Looking through crystals with the spinel structure for the right band gap

Using VASP with PW91, I went through 8 crystals with the spinel structure one at a time to find one with a band gap of 0.456 eV, within 0.100 eV.

The table lists the formation energy of each candidate, known from previous calculations.

| candidate | formation energy (eV/atom) |
|---|---|
| MgGa2O4 | -2.214 |
| MgIn2O4 | -1.964 |
| MnCr2O4 | -1.847 |
| Zn2SnO4 | -1.479 |
| MgSc2O4 | -3.388 |
| VCr2O4 | -1.874 |
| MgAl2O4 | -3.103 |
| Mg2SnO4 | -2.348 |

Earlier results for crystals with the spinel structure show that those with a higher formation energy mostly have a smaller band gap. That guides which candidate to try.

I started with Mg2SnO4, which gives a band gap of 1.924 eV. Too high. Going to a higher formation energy, I picked MnCr2O4 (-1.847 eV/atom), which gives 0.536 eV. That matches the target of 0.456 eV, and the search is done after two runs.